**Tuning the mean nearest-neighbour distance of Co2NiRu2Si10 (R3m) through the strain along [0001] under uniaxial stress**

The aim of this part of the work was to locate the strain along [0001] under uniaxial stress for which the mean nearest-neighbour distance of Co2NiRu2Si10 (R3m) equals 2.3543 Å within a tolerance of 0.0008 Å. The calculations were carried out with PBE in VASP 6.6.1. Since runs are possible only at -1.5, -0.75, 0, +0.75 and +1.5 %, the answer is restricted to these values.

Starting at +1.5 %, we obtain 2.3585 Å.

It is known that stretching a crystal usually moves its atoms apart. As the current result was too high, this pointed to +0.75 % as the next setting, and the run there gave 2.3547 Å. The result is thus within the tolerance, and the search concluded after two runs in total.